# Finding the strain along [0001] under uniaxial stress at which AlN (wurtzite) reaches a given maximum zone-centre phonon frequency without LO shift

The task is to find the strain along [0001] under uniaxial stress at which AlN (wurtzite) has a maximum zone-centre phonon frequency without LO shift of 708.45 cm⁻¹, within 0.50 cm⁻¹. For this, calculations are made with PBEsol in VASP. Calculations can be run only at the following settings: -0.5, 0, +0.5 and +1 %.

The first run is made at 0 %, and a value of 715.27 cm⁻¹ is obtained. This value is too high. From a single run it cannot be told in which direction to go, so a second run is made at −0.5 %. It gives 718.50 cm⁻¹. From the last two runs, a straight line gives about +1.06 % for the target. The closest available setting, +1 %, is chosen, and 708.34 cm⁻¹ is found. The required accuracy has been reached, and the search is finished with three runs.

The runs are collected in the following table in the order in which they were carried out.

```
strain (%),"max. phonon at Γ, no LO shift (cm⁻¹)"
0,715.27
-0.5,718.50
1,708.34
```